This search looks for the biaxial strain in the (110) plane at which the in-plane stress of Hf4Co7Ge6 (Im-3m) comes to -5.8 GPa, to within 0.5 GPa. PET-OMat-S calculations, run in UPET. Only -1.5, -0.75, +0.75 and +1.5 % are open for calculation.

At +1.5 % the result is 5.0 GPa. Current result: too high. Because more stretching needs more tensile stress, -0.75 % is the setting to try next. The run gives -2.7 GPa. A straight line through the last two runs reaches the target near -1.66 %. Nearest available setting -1.5 % gives -5.5 GPa. That meets the target of -5.8 GPa within tolerance. Search closed after three runs.